The question addressed is which of 15 films with (010) faces reaches an ionisation energy of 5.8 eV, within 0.1 eV. The ionisation energy is obtained candidate by candidate from PBEsol calculations in the unnamed plane-wave code. The table below lists the mean nearest-neighbour distance of the candidates, taken from earlier calculations.

| candidate | crystal structure | film | mean nearest-neighbour distance (Å) |
|---|---|---|---|
| Al2GaIn3N6(010) | Cm | 14.9 Å | 1.94 |
| GeSn4Te2S3(010) | R3m | 6.2 Å | 2.62 |
| Na3Ag2Cl5(010) | Immm | 11.0 Å | 2.71 |
| Si2CN4(010) | P2_1/m | 6.9 Å | 1.53 |
| MgZnO2(010) | C2/m | 6.0 Å | 1.99 |
| Pb3SeS2(010) | Immm | 6.0 Å | 2.71 |
| Ge7C(010) | Cm | 3.8 Å | 2.16 |
| SrN6(010) | Fddd | 5.7 Å | 1.37 |
| Ag2Te(010) | P2_1/c | 6.6 Å | 2.71 |
| Sc5Al5In10P4N16(010) | – | 8 Å, P at the surface | 2.02 |
| TiSiN2O(010) | Cc | 8.7 Å | 1.69 |
| CdGeN2(010) | Pna2_1 | 10.3 Å | 1.92 |
| Mg6Se5S(010) | C2/m | 17.2 Å | 2.62 |
| Na2HfZnO4(010) | C2/m | 7.8 Å | 2.07 |
| SrCaZn4P4(010) | C2/m | 8.0 Å | 2.47 |

Among films with (010) faces, a larger mean nearest-neighbour distance has in earlier results mostly gone with a lower ionisation energy, and the selection is guided accordingly.

Starting with Al2GaIn3N6(010), one obtains an ionisation energy of 5.2 eV. As the result falls short of the target, the next candidate should have a smaller mean nearest-neighbour distance. SrN6(010), at 1.37 Å, is chosen and yields 5.8 eV. This crystal therefore meets the target of 5.8 eV, and the search concludes after two runs.